# Selecting among crystals that contain indium by minimum direct gap

We look for a crystal with a minimum direct gap of 0.82 eV, within 0.05 eV, among 9 crystals that contain indium. Candidates are calculated one at a time with rSCAN, using GPAW. The calculations were performed on crystal structures previously relaxed with LDA.

The table below lists the mean atomic mass of each candidate, which is already known.

```
candidate         mean atomic mass (u)
ScGaIn2O6 (R3)                    44.0
ScInN2 (P3m1)                     46.9
YInN2 (P3m1)                      57.9
LuInN2 (P3m1)                     79.5
Ga2In4As3P3 (Cm)                  76.4
In2CdTe4 (I-4)                   121.8
InAlN2 (P3m1)                     42.5
Ga2InAs3 (Imm2)                   79.8
GaInN2 (P3m1)                     53.1
```

For crystals that contain indium, earlier results indicate that the minimum direct gap is mostly smaller where the mean atomic mass is higher. The choice of candidates follows this trend.

The first candidate is InAlN2, and its minimum direct gap comes out at 1.46 eV. That is too high. A candidate with a higher mean atomic mass is needed, so YInN2 (57.9 u) comes next and gives 1.12 eV. A linear estimate puts the target at a mean atomic mass of about 71.5 u. Of the remaining crystals, Ga2In4As3P3 comes closest with 76.4 u, and its calculation gives 0.82 eV. The result lies within the tolerance, which makes this the crystal the search set out to find.